**Adjusting strain along [010] under uniaxial stress to obtain a given volume per atom for Ta2AsP (Imm2)**

This section determines the strain along [010] under uniaxial stress at which Ta2AsP (Imm2) attains a volume per atom of 16.75 Å³, within 0.01 Å³, using PBE calculations carried out in VASP. Calculations are available at 0, +1.5, +3 and +4.5 % and at no other settings.

The search opens with a run at +1.5 %, which gives 16.82 Å³. It is known that stretching a crystal usually gives it more volume. Given a value that is too high, the search turns to 0 %, where the result is 16.75 Å³. Since this falls within the tolerance, the search is complete.